Which of 9 crystals of space group C2/m has a formation energy of −1.79 eV/atom, within 0.08 eV/atom? We compute the formation energy one candidate at a time with SevenNet-0 in SevenNet.

From earlier calculations, the candidates have the following mean nearest-neighbour distances:

| candidate | mean nearest-neighbour distance (Å) |
|---|---|
| TiTa2Al9 | 2.7035 |
| AlGaTe3 | 2.7081 |
| Sc6AlN7 | 2.1972 |
| Si3GeO8 | 1.7879 |
| Li5SbO5 | 1.9989 |
| Li2MgGeO4 | 1.9860 |
| GeO2 | 1.9150 |
| Ge2OF5 | 1.8514 |
| Mg2P2O7 | 1.6359 |

Among crystals of space group C2/m, a larger mean nearest-neighbour distance has mostly gone with a higher formation energy in earlier results. The choice follows this.

1. For AlGaTe3, the first candidate, the result is −0.31 eV/atom.
2. Since the value is too high, we pick Li5SbO5 with its smaller mean nearest-neighbour distance (1.9989 Å) and obtain −1.91 eV/atom.
3. Too low. Next is Sc6AlN7, with the larger mean nearest-neighbour distance of 2.1972 Å, giving −1.82 eV/atom.

The target, −1.79 eV/atom, is met within tolerance, so the search ends with this crystal after three runs.